A Debye temperature of 423.47 K, within 50.00 K, is the target for a search among 11 crystals that contain phosphorus. Each candidate is calculated in turn with PBEsol in VASP 6.6.1. For each candidate, the mean nearest-neighbour distance has been obtained in earlier calculations. The values are as follows.

```
candidate	structure	mean nearest-neighbour distance (Å)
Ga3In2As4P	R3m	2.4578
TiP	rock salt	2.4659
Mg2SiGeP4	I-4	2.3305
Si2P2O	Cmc2_1	1.8888
GaIn2P3	P3m1	2.4468
AlIn5P6	Pmm2	2.4828
AlGa3P4	R3m	2.3561
B4PN3	Pm	1.6232
B6PN5	R3	1.6103
Al4GaP5	Imm2	2.3648
In4Sb2AsP	R3m	2.6710
```

The choice is guided by earlier results for crystals that contain phosphorus, in which a larger mean nearest-neighbour distance mostly came with a lower Debye temperature.

For GaIn2P3, the first candidate, a Debye temperature of 326.04 K is obtained.

As the last value lies below the target, AlGa3P4, with a smaller mean nearest-neighbour distance of 2.3561 Å, follows. It yields 451.87 K.

This result is close enough to 423.47 K, and the crystal is taken as the one sought. In total, two runs were made.